## Setting the pressure so that Mg2Sn (antifluorite) has the required lattice parameter a

The lattice parameter a of Mg2Sn (antifluorite) is to be brought to 6.5172 Å, within 0.0200 Å, by choosing the pressure. Each run is a PBEsol calculation in Quantum ESPRESSO 7.5. Restrict the search to 0, 2, 4, 6 and 8 GPa, since these are the only settings at which runs can be carried out.

Starting at 0 GPa, the calculation gives 6.7489 Å. The value so far is too high. Since pressure usually shortens the lattice parameters, the next setting to try is 2 GPa, which gives 6.6555 Å.

The last step went the right way but not far enough, so we go on to 6 GPa. It gives 6.5069 Å. That is close enough to the target, so we stop here.